## The biaxial strain in the (0001) plane that gives Zn3Te2Se (P3m1) a chosen in-plane stress

The target is an in-plane stress of 1.181 GPa for Zn3Te2Se (P3m1), within 0.200 GPa. The setting to vary is biaxial strain in the (0001) plane. Each run uses r2SCAN in VASP 6.6.1. The settings at which a calculation may be performed are restricted to -2, -1, +1 and +2 %.

A first calculation at +2 % gives 2.065 GPa.

So far the result was too high. It is known that more stretching needs more tensile stress. That pointed to +1 % as the next setting. The run gave 1.070 GPa. The target is 1.181 GPa, and this is within the tolerance. We stop here.